We search 14 crystals of space group R-3m for one with a band gap of 6.870 eV to within 0.200 eV, running HSE06@PBE calculations in GPAW one candidate at a time. All calculations start from structures relaxed earlier with PBE+D3(BJ).

The table below gives the known mean atomic mass of each candidate.

| candidate | mean atomic mass (u) |
|---|---|
| MgI2 | 93 |
| Sb2S3 | 68 |
| MgBr2 | 61 |
| Bi2S3 | 103 |
| CdPtH6 | 39 |
| LiICl2 | 51 |
| Sb2TeSe2 | 106 |
| CdBr2 | 91 |
| CdPtF6 | 53 |
| Bi2Se2S | 122 |
| CaCl2 | 37 |
| Cd2I3Cl | 107 |
| CdPtBr6 | 98 |
| CdPtCl6 | 65 |

In earlier results for crystals of space group R-3m, mean atomic mass and band gap mostly move in opposite directions: a higher mean atomic mass tends to mean a smaller band gap. We start with CdPtCl6, whose band gap comes out as 3.061 eV. That is too low, so the next candidate should have a lower mean atomic mass: CaCl2, with 37 u. It gives 6.870 eV. That matches the target of 6.870 eV, so this is the crystal we were looking for, found after two runs.